This brief records a search among 15 films with (010) faces that contain sulfur for an electron affinity of 4.02 eV (tolerance 0.03 eV). Each candidate is calculated in turn with GPAW 26.7.0 at the HSE06@PBE level. All calculations start from geometries previously relaxed with PBE.

The band gap of each candidate is known from earlier calculations and is listed below.

```json
[
  {"candidate": "Ga2S3(010)", "crystal structure": "Cc", "film": "13.1 Å", "band gap (eV)": 2.731},
  {"candidate": "ZnCd2SeS2(010)", "crystal structure": "Imm2", "film": "4.1 Å", "band gap (eV)": 2.737},
  {"candidate": "BeCd2Se2S(010)", "crystal structure": "Imm2", "film": "6.1 Å", "band gap (eV)": 2.172},
  {"candidate": "Ag2S(010)", "crystal structure": "Cmcm", "film": "14.8 Å", "band gap (eV)": 2.216},
  {"candidate": "Zn3Te2S(010)", "crystal structure": "Cm", "film": "6.3 Å", "band gap (eV)": 2.386},
  {"candidate": "ZnBe3TeSe2S(010)", "crystal structure": "Cm", "film": "11.4 Å", "band gap (eV)": 2.494},
  {"candidate": "SrLiSbS3(010)", "crystal structure": "P2_1/c", "film": "12.4 Å", "band gap (eV)": 1.979},
  {"candidate": "Zn3HgS4(010)", "crystal structure": "Cm", "film": "5.9 Å", "band gap (eV)": 3.089},
  {"candidate": "Zn4TeSeS2(010)", "crystal structure": "Cm", "film": "6.1 Å", "band gap (eV)": 2.978},
  {"candidate": "Cd4Se3S(010)", "crystal structure": "Cm", "film": "6.5 Å", "band gap (eV)": 2.536},
  {"candidate": "Zn2Cd2Hg2Te3S3(010)", "crystal structure": "–", "film": "9 Å, S at the surface", "band gap (eV)": 1.241},
  {"candidate": "BiSI(010)", "crystal structure": "Pnma", "film": "8.3 Å", "band gap (eV)": 2.879},
  {"candidate": "NaBiS2(010)", "crystal structure": "Fdd2", "film": "8.8 Å", "band gap (eV)": 1.714},
  {"candidate": "Zn3Be3Se2S4(010)", "crystal structure": "Cm", "film": "16.8 Å", "band gap (eV)": 3.730},
  {"candidate": "Zn4SeS3(010)", "crystal structure": "Cm", "film": "9.8 Å", "band gap (eV)": 3.220}
]
```

Previous calculations on films with (010) faces that contain sulfur show that a smaller electron affinity is mostly found together with a larger band gap. The next candidate is chosen with this in mind.

The first candidate is Zn4TeSeS2(010), with an electron affinity of 3.39 eV.

Being too low, the last result points to a smaller band gap. NaBiS2(010), with 1.714 eV, is calculated next and gives 3.66 eV.

Since the value falls short of the target, the next candidate has a smaller band gap. This is Zn2Cd2Hg2Te3S3(010) (1.241 eV), which yields 4.66 eV.

For the target of 4.02 eV, the band gap should lie between 1.241 eV and 1.714 eV, according to the results obtained and the rule applied throughout the search. No untried candidate falls within that window, and the search therefore ends here without a result. The closest value, 3.66 eV, was found for NaBiS2(010).